Calculations with LDA in CP2K are used to find the biaxial strain in the (0001) plane that brings the volume per atom of Sb2Te3 (R-3m) to 30.48 Å³ within 0.08 Å³. Calculations are available only at the following settings: -3, -1.5, 0, +1.5 and +3 %.

At 0 %, the initial run gives 31.36 Å³.

With the result too high, the next setting is chosen on the side indicated by physics: stretching a crystal usually gives it more volume. The run at -1.5 % returns 30.94 Å³.

From a straight line through the previous two points, the target should be reached at roughly -3.1 %. The next run, at -3 %, gives 30.51 Å³.

This satisfies the tolerance, and the search is concluded.